## Among crystals with the wurtzite structure, one with the right minimum direct gap

The goal is a crystal with a minimum direct gap of 2.344 eV, within 0.100 eV, from a pool of 10 crystals with the wurtzite structure. Calculations with r2SCAN+D3(BJ), run in VASP, check the candidates one by one. Earlier calculations give the mean nearest-neighbour distance of each candidate, as listed below.

```
candidate  mean nearest-neighbour distance (Å)
MgTe                                    2.7797
ZnSe                                    2.4407
AlSb                                    2.6622
BeSe                                    2.2233
CuI                                     2.5833
CdTe                                    2.8244
InP                                     2.5432
InAs                                    2.6304
CdS                                     2.5352
InSb                                    2.8214
```

Among crystals with the wurtzite structure, a larger mean nearest-neighbour distance has mostly gone with a smaller minimum direct gap in earlier results, and the search uses this to pick candidates.

The first candidate is InAs, with a minimum direct gap of 0.210 eV. The result lies below the target. We move to a crystal with a smaller mean nearest-neighbour distance, BeSe (2.2233 Å), and get 4.650 eV. A linear estimate from the last two results points to a mean nearest-neighbour distance near 2.4347 Å. The closest remaining candidate is ZnSe, with 2.4407 Å, and its result is 1.990 eV. ZnSe gave the closest result, 1.990 eV, but it does not settle the question. The runs so far and the rule guiding the search suggest that the crystal in question would have a mean nearest-neighbour distance from 2.2233 Å to 2.4407 Å. No untried candidate falls within those bounds, so the search ends here without a hit.